### Tuning the lattice parameter b of SnO (Pmn2_1) by pressure

For SnO (Pmn2_1), the question is which pressure gives a lattice parameter b of 5.829 Å within 0.010 Å. Each run is an rVV10 calculation in Quantum ESPRESSO. Calculations are available only at 0, 1, 2 and 3 GPa.

The search begins at 2 GPa with a result of 5.747 Å. The current result is too low, and pressure usually shortens the lattice parameters. The search therefore moves to 1 GPa. This gives 5.801 Å. Since the last step fell short in the right direction, the search moves on to 0 GPa. The result is 5.872 Å. The target of 5.829 Å lies between the results for 0 GPa and 1 GPa, which are neighbouring settings, but neither result is within the tolerance. The closest is 1 GPa, with 5.801 Å. A straight line between the two results reaches the target at about 0.6 GPa.